We look for a crystal among 10 crystals that contain aluminium with an electronic permittivity of 3.1, to within 0.1. Each candidate is calculated separately, using r2SCAN in the unnamed code.

Earlier calculations have already provided the minimum direct gap of these candidates. They are listed here.

| candidate | minimum direct gap (eV) |
|---|---|
| ScAlO3 (R-3c) | 4.51 |
| AlN (wurtzite) | 4.88 |
| AlN (rock salt) | 6.53 |
| LaAlO3 (R-3c) | 4.44 |
| AlAgO2 (P6_3/mmc) | 3.00 |
| AlP (zinc blende) | 3.91 |
| Al3InAs4 (P-43m) | 1.88 |
| ZnAlGaO4 (R3m) | 2.52 |
| AlAgS2 (P6_3/mmc) | 2.26 |
| Al2O3 (R-3c) | 7.14 |

In earlier results for crystals that contain aluminium, the electronic permittivity has mostly been lower where the minimum direct gap is larger, so the minimum direct gap serves as a guide for picking candidates.

The first candidate is LaAlO3, and its electronic permittivity comes out as 4.4. Too high, so we choose a larger minimum direct gap. The next candidate is AlN (wurtzite) (4.88 eV), which gives 4.2. Since the value is too high, we pick AlN (rock salt), whose minimum direct gap is larger at 6.53 eV. The calculation gives 4.7. With AlN (rock salt), the value moved away from the target instead of toward it. The minimum direct gap alone does not decide the outcome, and we continue. Since the value is too high, we pick Al2O3, whose minimum direct gap is larger at 7.14 eV. The calculation gives 3.1. Since this matches 3.1 within the tolerance, the search ends with this crystal.